The task is to find, among 13 crystals with the rock-salt structure, one with a maximum zone-centre phonon frequency without LO shift of 188 cm⁻¹, to within 10 cm⁻¹. Each candidate is calculated separately with revPBE in SIESTA.

Earlier calculations give the volume per atom for every candidate, as listed below.

```
candidate  volume per atom (Å³)
NbC                      11.395
ScN                      11.670
InN                      13.499
SiSn                     23.356
TiN                       9.765
TiSi                     16.847
LaAs                     30.319
SiPb                     26.101
TaC                      11.319
InSi                     23.202
HfN                      11.943
SiGe                     18.662
LaP                      28.303
```

Earlier data on crystals with the rock-salt structure show a tendency that helps here. Those with a larger volume per atom mostly have a lower maximum zone-centre phonon frequency without LO shift, and the next candidate is chosen accordingly. First calculated is NbC, and the result is 513 cm⁻¹. That is too high, so the next candidate has a larger volume per atom: SiPb, with 26.101 Å³. It gives 169 cm⁻¹. A linear estimate through the last two results gives a volume per atom of about 25.289 Å³. Next is SiSn, with 23.356 Å³, the closest among the remaining candidates. The result is 175 cm⁻¹. Joining the last two results by a straight line, the target falls at a volume per atom of roughly 17.409 Å³. Among those left, TiSi with 16.847 Å³ is nearest, and its result is 385 cm⁻¹. A linear estimate from the last two results places the target near a volume per atom of 22.953 Å³. The closest remaining candidate is InSi, at 23.202 Å³. It gives 191 cm⁻¹. This crystal is the one that was looked for, so the search ends here.